Selecting from crystals of space group C2/m by shear modulus

Calculations with PET-MAD-S 1.6 in UPET 0.3.1 were made, one candidate at a time, to find which of 12 crystals of space group C2/m reached a shear modulus of 169 GPa, within 6 GPa.

The table below lists the mean nearest-neighbour distance of the candidates, as obtained in earlier calculations.

| candidate | mean nearest-neighbour distance (Å) |
|---|---|
| WMoB8 | 1.872 |
| Cs4RbF5 | 2.919 |
| Ti5C2N3 | 2.127 |
| PdPt4 | 2.758 |
| ZrTa5C6 | 2.229 |
| Cd2Sb2O7 | 1.954 |
| Pb4TeSeS2 | 3.046 |
| Sn6Te2Se3S | 2.994 |
| YSc2AlN4 | 2.186 |
| Ta3NbC4 | 2.224 |
| Pb6Te2SeS3 | 3.036 |
| Zr8SiCN6 | 2.303 |

In selecting candidates, I relied on the trend found earlier for crystals of space group C2/m: those with a larger mean nearest-neighbour distance mostly showed a lower shear modulus.

1. Starting with PdPt4, the shear modulus was found to be 34 GPa.
2. The result was too low. A candidate with a smaller mean nearest-neighbour distance was therefore chosen, Ti5C2N3 at 2.127 Å, and it gave 172 GPa.

This was the crystal that had been sought, and the search ended there.